**LiFe6Ge4 (R-3m): determination of the share of Ge replaced by Si that yields a specified mean nearest-neighbour distance**

The target is a mean nearest-neighbour distance of 2.4005 Å ± 0.0020 Å for LiFe6Ge4 (R-3m). The share of Ge replaced by Si is varied, and each setting is evaluated with PBEsol in GPAW. Only the settings 0, 25, 50, 75 and 100 % can be used for the runs.

The first run, at 100 %, gave 2.3791 Å. The first run was made at the extreme end of the available settings, and its result was too low. Only settings on one side therefore remain, and 50 % was taken next. It gave 2.4013 Å.

This is within the tolerance of the target, and the search was ended after two runs. An exact value of 2.4005 Å would be expected at approximately 51.8 %, by interpolation between the runs.